Search among crystals of space group Pmm2 for a target minimum direct gap

Which of 8 crystals of space group Pmm2 has a minimum direct gap of 3.068 eV, within 0.070 eV? Candidates are calculated one by one, using rSCAN in VASP 6.6.1.

Values of volume per atom from earlier calculations are available for all candidates and are given here.

```
candidate  volume per atom (Å³)
Sr2ScNbO6                 13.36
Ca2ScNbO6                 13.19
Al4SbAs2P                 23.70
Ba2ScNbO6                 14.10
HfTiPb2O6                 13.36
ZrHfSe2O2                 19.82
Si7Sn                     21.66
Si7Ge                     20.39
```

In crystals of space group Pmm2, earlier calculations show the minimum direct gap tending to be smaller when the volume per atom is larger. Candidates are chosen with this in mind.

The first candidate is HfTiPb2O6, with a minimum direct gap of 2.636 eV.

This is below the target, so a crystal with a smaller volume per atom was chosen next: Ca2ScNbO6, whose volume per atom is 13.19 Å³. It gives 3.028 eV.

The result lies within tolerance of the target of 3.068 eV, so the search closes with this crystal.